The question here is at which share of Si replaced by Ge the volume per atom of CdSiAsP (Cc) reaches 23.2 Å³, within 0.1 Å³. We answer it with r2SCAN calculations in VASP 6.6.1. Runs can only be done at the following settings: 0, 25, 50, 75 and 100 %.

Our first run is at 0 %, with a result of 22.5 Å³.

The first run already used the setting at one end of the range, and the result came out too low. That leaves only the settings on one side, so the next run uses 50 %, which gives 23.2 Å³.

That lands within the tolerance, so we are done after two runs.